Density of MnPSe3 (R-3) as a function of pressure

At what pressure is the density of MnPSe3 (R-3) equal to 5.59 g/cm³, within 0.05 g/cm³? rev-vdW-DF2 calculations in VASP give the answer. The search is limited to 0, 2, 4 and 8 GPa, as runs at other settings are not possible.

The search starts at 4 GPa, with a result of 5.21 g/cm³. 8 GPa comes next, because pressure raises the density and the value so far is too low. It gives 5.58 g/cm³. That result is close enough to 5.59 g/cm³. The search stops after two runs.